Control of the lattice parameter a of GeP (single layer) through the share of Ge replaced by Si

To find the share of Ge replaced by Si that gives GeP (single layer) a lattice parameter a of 3.477 Å within 0.010 Å, I ran a series of MACE-MPA-0 calculations with MACE. I could run the calculations only at the following settings: 0, 16.7, 66.7, 83.3 and 100 %.

The starting point was 66.7 %, where the value came out as 3.544 Å. The result lay above the target, and with only one run the direction was unclear. A run at 100 % gave 3.480 Å. Since this value lies within the tolerance, no further runs were needed, and the search took two runs in total.